This memo tracks a search over 15 crystals of space group P4mm that contain nitrogen. Target elastic constant C33: 527 GPa, within 20 GPa. Runs use PBEsol in the unnamed plane-wave code, one crystal at a time.

Formation energy for each candidate, known from earlier calculations:

```
candidate  formation energy (eV/atom)
ZrTiNb2N4                       −1.52
ZrHf2TiN4                       −1.87
Hf2TaWN2                        −0.55
Zr2TaWN2                        −0.57
Nb2Si2CN                        −0.36
TiTaNb2N4                       −1.34
Ti2TaWN2                        −0.65
ZrTaNb2N4                       −1.33
ZrHfTi2N4                       −1.87
Ti3VCN3                         −1.51
ZrTi2TaN4                       −1.68
HfTi3CN3                        −1.67
HfTiCN                          −1.42
Nb2Cr2CN                        −0.64
Zr2Nb2CN                        −0.71
```

Earlier results for crystals of space group P4mm that contain nitrogen show that a higher formation energy mostly goes with a lower elastic constant C33. This guides the choice.

Start: Zr2TaWN2, with an elastic constant C33 of 217 GPa. Too low. We choose ZrTiNb2N4, with a lower formation energy of −1.52 eV/atom. It gives 636 GPa. A straight line through the last two results puts the target at a formation energy of about −1.27 eV/atom. Of those left, ZrTaNb2N4 comes nearest (−1.33 eV/atom). It gives 531 GPa. This crystal fits the target 527 GPa. The search ends here, after three runs.